**The band gap of CdF2 (fluorite) as a function of thickness of a film with (111) faces, and where it meets the target**

At what thickness of a film with (111) faces does the band gap of CdF2 (fluorite) come to 3.98 eV, within 0.01 eV? Calculations with r2SCAN in VASP will settle this. The calculations are limited to a fixed set of settings, namely 6.2, 9.3, 12.5 and 15.6 Å, and no values in between are available.

At 15.6 Å, the starting point, the result is 3.83 eV. The first run used a setting at one end of the available range, and its value came out too low. Only settings on one side remain, so the next run uses 12.5 Å. It gives 3.86 eV. Since the change went the right way but not far enough, the next run is at 9.3 Å. It gives 3.91 eV. The last step went the right way but not far enough, so we go on to 6.2 Å. This gives 3.98 eV. With this the target of 3.98 eV is reached within the tolerance, and the search ends after four runs.